The elastic constant C12 is to be calculated, candidate by candidate, for 12 crystals that contain silver until one matches 201.3 GPa within 4.0 GPa. All runs use PBEsol in the unnamed plane-wave code. The candidates and their formation energy, as obtained in earlier calculations, are:

```
candidate              formation energy (eV/atom)
AlAg (R-3m)                               -0.0751
TlCd2AgSe4 (I-42m)                        -0.3514
SrAl2Ag (P4/mmm)                          -0.1056
CuAg2Sn (I-4m2)                            0.0376
AlCuAg (half-Heusler)                      0.1026
SrNiAgAs2 (I-4m2)                         -0.4881
Cu2AgSbSe4 (I-42m)                        -0.1222
AgPd2Sn (P-6m2)                           -0.1609
AgRu3 (Cu3Au type)                         0.6172
Al2NiAg (Heusler)                         -0.2944
LiCdAgSiS4 (I-4)                          -0.7361
Ag2RhIr (P3m1)                             0.1638
```

Guided by earlier results for crystals that contain silver, in which the elastic constant C12 is mostly higher where the formation energy is higher, the search proceeds accordingly.

1. The search begins with TlCd2AgSe4. Its calculated elastic constant C12 is 46.0 GPa.
2. Too low: the next candidate needs a higher formation energy. AgRu3, at 0.6172 eV/atom, yields 202.4 GPa.

This is the crystal sought, and the search ends after two runs.